Which of the crystals of space group C2/m has the band gap we are after?

Using GLLB-SC in GPAW, we look for a crystal with a band gap of 3.0 eV, within 0.2 eV, among 11 crystals of space group C2/m. The candidates are calculated one by one. The atomic positions and cell shapes were relaxed with PBE+D3(BJ) first. The table below lists the mean atomic mass of each candidate, which is already known.

| candidate | mean atomic mass (u) |
|---|---|
| MgCdCl4 | 46.4 |
| ZrHfS4 | 66.3 |
| HfSnSe4 | 102.2 |
| BiSbSe3 | 113.5 |
| PtSnSe2S2 | 89.3 |
| BiS2 | 91.0 |
| Bi4TeSe5 | 135.8 |
| WMoSe4 | 99.3 |
| BiI | 167.9 |
| ZnCdCl4 | 53.3 |
| BiSbTe3 | 142.7 |

For crystals of space group C2/m, a higher mean atomic mass mostly goes with a smaller band gap, according to earlier results. This helps us decide which candidate to try.

First we calculate HfSnSe4 and obtain 0.9 eV. That is too low, so the next candidate should have a lower mean atomic mass: ZrHfS4, with 66.3 u. It gives 1.7 eV. The value is too low, so we choose MgCdCl4, which has a lower mean atomic mass of 46.4 u. The calculation gives 6.4 eV. A linear estimate gives a mean atomic mass of about 60.8 u for the target. The nearest remaining candidate is ZnCdCl4 (53.3 u), which gives 6.1 eV. The search ends here without a hit. The rule that guided it, combined with what we computed, points to a mean atomic mass somewhere from 53.3 u to 66.3 u. There is no untried candidate in that interval, so we stop. For the record, the closest result was the one for ZrHfS4, at 1.7 eV.